Among 13 crystals that contain titanium, one is sought whose volume per atom lies within 0.3 Å³ of 9.2 Å³. Each candidate is calculated in turn with LDA in VASP.

The mean atomic mass of each candidate is already known and is listed below.

| candidate | mean atomic mass (u) |
|---|---|
| Ti2O3 (R-3c) | 28.7 |
| TiZn (CsCl type) | 56.6 |
| Ti3Sn (Fm-3m) | 65.6 |
| TiH2 (I4/mmm) | 16.6 |
| TiNb3 (Cu3Au type) | 81.6 |
| PbTiO3 (cubic perovskite) | 60.6 |
| TiB (zinc blende) | 29.3 |
| TiAs (NiAs type) | 61.4 |
| Li3Ti2O4 (C2/m) | 20.1 |
| Ti3Sn (P6_3/mmc) | 65.6 |
| TiClO (Pmmn) | 33.1 |
| TiS (WC type) | 40.0 |
| TiCo2 (cubic Laves) | 55.2 |

Earlier results for crystals that contain titanium show that those with a higher mean atomic mass mostly have a larger volume per atom. This guides the choice of candidates.

The search starts with TiAs, which gives 16.7 Å³. Too high. Moving to a lower mean atomic mass, the search takes TiH2, whose mean atomic mass is 16.6 u, and obtains 6.8 Å³. On a linear estimate the target corresponds to a mean atomic mass of about 27.5 u. Among those left, Ti2O3 lies closest with 28.7 u. Its result is 9.9 Å³. Since the value lies above the target, Li3Ti2O4 is chosen for its lower mean atomic mass of 20.1 u. Its result is 9.3 Å³. The result matches the target of 9.2 Å³, so this crystal is the one looked for, found after four runs.